The task was to find the biaxial strain in the (100) plane that brought the volume per atom of NiPtSiGe (Pmn2_1) to 14.285 Å³, within 0.010 Å³. Each run was a PBEsol calculation done in VASP. We restricted ourselves to 0, +0.75, +1.5 and +2.25 %, because no calculations could be carried out at any other setting.

We started at 0 % and got 14.119 Å³. We were too low at this stage. Since stretching a crystal usually gives it more volume, we moved to +0.75 %, on the side that should correct this. That run gave 14.207 Å³. The last two runs defined a straight line, which met the target at about +1.41 %. We chose +1.5 % as the nearest setting, and it gave 14.289 Å³. This was within the tolerance, so the search stopped here.

For reference, every run from the steps above is collected here in the order it was carried out.

| strain (%) | volume per atom (Å³) |
|---|---|
| 0 | 14.119 |
| 0.75 | 14.207 |
| 1.5 | 14.289 |